We search 9 crystals that contain niobium for one with a density of states near the Fermi level of 0.62 states/eV per atom, allowing 0.02 states/eV per atom either way. Each candidate is calculated on its own, with PBEsol in VASP.

Earlier calculations give us the mean nearest-neighbour distance of every candidate, listed here:

| candidate | structure | mean nearest-neighbour distance (Å) |
|---|---|---|
| TiNbCl6 | Fm-3m | 2.3705 |
| ZrNbCrN3 | Imm2 | 2.1185 |
| NbNi | R-3m | 2.6920 |
| NbGe | rock salt | 2.5995 |
| HfTaNb2N4 | P2/m | 2.1896 |
| LaNbCoAu | Amm2 | 2.6353 |
| HfNbW2Mo2 | Imm2 | 2.7805 |
| NbSi3C4 | R3m | 1.9178 |
| HfTi2NbN4 | P4mm | 2.1047 |

To choose well, we use what earlier results show for crystals that contain niobium, namely that a larger mean nearest-neighbour distance mostly comes with a higher density of states near the Fermi level.

We start with NbNi. Its density of states near the Fermi level comes out as 1.02 states/eV per atom. The value is above the target. We move to a smaller mean nearest-neighbour distance and pick HfTaNb2N4, with 2.1896 Å, which gives 0.38 states/eV per atom. If we draw a straight line through the last two results, the target falls at a mean nearest-neighbour distance of about 2.3780 Å. The closest remaining candidate is TiNbCl6 (2.3705 Å), which gives 0.61 states/eV per atom. This is the one we were after, with the target of 0.62 states/eV per atom met, and the search ends after three runs.